To find which of 8 crystals of the ReO3 type reaches a density of 4.91 g/cm³ within 0.10 g/cm³, calculations with PBE in the unnamed plane-wave code are made candidate by candidate. Each candidate's mean atomic mass is known beforehand and appears in the table below.

| candidate | mean atomic mass (u) |
|---|---|
| Ga3C | 55.3 |
| WS3 | 70.0 |
| RuAs3 | 81.5 |
| Al3Cl | 29.1 |
| TaC3 | 54.2 |
| WTe3 | 141.7 |
| SbS3 | 54.5 |
| WSe3 | 105.2 |

Earlier results for crystals of the ReO3 type show that those with a higher mean atomic mass mostly have a higher density, which guides the choice among these candidates. The first candidate is WTe3, and its density comes out as 6.08 g/cm³. That is too high, so a crystal with a lower mean atomic mass comes next: WSe3, whose mean atomic mass is 105.2 u. It gives 5.79 g/cm³. Too high a result calls for a lower mean atomic mass, and RuAs3, with 81.5 u, gives 4.81 g/cm³. Since this is within the tolerance of the target value, this crystal is the one that was looked for, found after three runs.